# Which of the crystals of space group C2/m has the wanted transverse speed of sound

We have 11 crystals of space group C2/m and want one whose transverse speed of sound is 2.479 km/s, plus or minus 0.090 km/s. One candidate at a time, we calculate it with PET-OMat-S in UPET.

The table below lists the mean nearest-neighbour distance for every candidate, taken from earlier calculations.

| candidate | mean nearest-neighbour distance (Å) |
|---|---|
| Mg2CdC3N6 | 1.496 |
| CsLi2AuS2 | 2.526 |
| HfNb2WO8 | 2.056 |
| Ni3P2Cl2 | 2.289 |
| Co4Ru | 2.479 |
| Mg2MnB6 | 1.947 |
| Ge5TeSe4 | 2.800 |
| PdIr4 | 2.704 |
| MnCoSb6 | 2.564 |
| Zr7HfC6N2 | 2.320 |
| Nb2W3Mo2 | 2.765 |

So for crystals of space group C2/m, the earlier results suggest a rule: when the mean nearest-neighbour distance is larger, the transverse speed of sound is mostly lower. We use that to pick candidates.

Let's begin with HfNb2WO8. Its transverse speed of sound is 3.185 km/s.

We're over the target, so the next candidate should have a larger mean nearest-neighbour distance. Ni3P2Cl2 has 2.289 Å, and it comes out at 2.530 km/s.

Since the result is within the tolerance of the target value, this is the crystal we wanted.